The task is to find, among 11 crystals of space group R32 that contain molybdenum, one whose shear modulus is 78.2 GPa, within 2.0 GPa. I calculate candidates one by one with PET-OMat-S in UPET. From earlier calculations, the candidates have the following values of formation energy.

```
candidate,formation energy (eV/atom)
Ru5Mo3,0.1333
Cr3Mo3Sn2,0.2120
AlMo2N3,-0.5054
Cr3Mo3Ge2,-0.0725
Al5Mo,-0.2291
Co5Mo3,0.1280
Cr3Mo3Pb2,0.5595
Nb5Mo3,0.0820
Mo3PC2,-0.1081
Ti3Al2Mo3,-0.2727
Ta5Mo3,-0.0187
```

For crystals of space group R32 that contain molybdenum, earlier results show the shear modulus mostly falling as the formation energy rises. I use this to pick the next candidate.

For Nb5Mo3, the first candidate, the shear modulus comes out at 49.2 GPa.

That is too low, so I take a crystal with a lower formation energy next: Mo3PC2, whose formation energy is -0.1081 eV/atom. It gives 145.7 GPa.

The linear estimate from the last two results points to a formation energy of about 0.0249 eV/atom. Ta5Mo3 is nearest among those left, with -0.0187 eV/atom, and comes out at 77.5 GPa.

This meets the target 78.2 GPa within the tolerance, and the search ends with this crystal.